# Screening of crystals of space group Cm for a target value of band gap

Among 15 crystals of space group Cm, a crystal with a band gap of 1.42 eV ± 0.06 eV is sought. Candidates are calculated one after another using GPAW at the LDA level. The crystal structures used here had previously been relaxed with PBE.

The table below lists the candidates together with their mean atomic mass, which is available beforehand.

```
candidate    mean atomic mass (u)
CdPbSeS                    107.66
Ge2SnTe3                   107.80
Al3GaIn2N6                  38.70
TiTaSiGe                    82.38
Ga2InAs3                    79.84
Sc2Ga3InN6                  41.50
Al2GaAs2P                   50.75
AlGa2InP4                   50.64
Al2In3Sb4As                 96.04
Al5Ga3SbP7                  42.67
GaIn2BiSb2                 125.31
MgCd4Se2S3                  72.81
Al6Ga2SbP7                  39.99
TaWCN                       97.70
Sc2SiGeO7                   27.51
```

In earlier results for crystals of space group Cm, the mean atomic mass and the band gap mostly move in opposite directions: a higher mean atomic mass goes with a smaller band gap. This trend is used in selecting the next candidate. A first calculation for AlGa2InP4 gave a band gap of 1.26 eV. As the last result is too low, Al5Ga3SbP7, with a lower mean atomic mass (42.67 u), was calculated next and gave 0.43 eV. Contrary to expectation, Al5Ga3SbP7 gave a result further from the target, so the mean atomic mass cannot serve as the sole guide. Further candidates are considered. To bring the value up, the next pick had a lower mean atomic mass. It was Sc2SiGeO7, whose mean atomic mass was 27.51 u, and the result was 4.23 eV. Joining the last two results by a straight line, the target corresponds to a mean atomic mass of approximately 38.72 u. The calculation for Al3GaIn2N6, the nearest remaining candidate at 38.70 u, gave 1.45 eV. The target of 1.42 eV is thereby met within the tolerance, and this crystal is identified as the one sought.